At which biaxial strain in the (001) plane does the density of Al4In4SbAs7 (Pm) reach 4.59 g/cm³, within 0.01 g/cm³? PBE calculations in VASP answer this. The set of possible settings consists of -1, -0.5, 0, +0.5 and +1 % and nothing in between.

The first run, at 0 %, gives 4.64 g/cm³. The current result is too high. We use the fact that stretching a crystal usually lowers its density and choose +1 % as the next setting. This run gives 4.59 g/cm³. This matches the target 4.59 g/cm³ within the tolerance, so no further run is needed. The search uses two runs.